Using UPET at the PET-OMAD-S+D3(BJ) level, I search 12 crystals that contain antimony for a density of 4.36 g/cm³, with a tolerance of 0.10 g/cm³, calculating one candidate at a time.

The following table lists the mean atomic mass of all candidates, which is known beforehand.

| candidate | mean atomic mass (u) |
|---|---|
| AlB3SbAs3 (R3m) | 50.7 |
| Ca3SbN (Pm-3m) | 51.2 |
| BiSb6AsSe12 (Pm) | 98.1 |
| AlGa3SbP3 (P3m1) | 56.4 |
| Sb2TeSe2 (R-3m) | 105.8 |
| Ga5SbAs4 (Cm) | 77.0 |
| GaB5Sb3N3 (C2) | 44.3 |
| AlInSbAs (Pmm2) | 84.6 |
| Ga7Sb2As5 (R3m) | 79.0 |
| In5BiSb4 (R3m) | 127.0 |
| Bi2Sb2Te2Se3S (Cm) | 118.6 |
| Al3SbAsP (Imm2) | 51.4 |

For crystals that contain antimony, earlier results indicate that the density is mostly higher where the mean atomic mass is higher. This guides my choice.

The first candidate is Ga7Sb2As5, for which I obtain 5.58 g/cm³.

With the result above the target, I move to AlB3SbAs3, whose mean atomic mass of 50.7 u is lower. The calculation gives 5.09 g/cm³.

The result exceeds the target. I therefore choose GaB5Sb3N3, whose mean atomic mass is lower at 44.3 u, and obtain 4.26 g/cm³.

The value agrees with 4.36 g/cm³ within the tolerance, so this crystal is the answer to the search.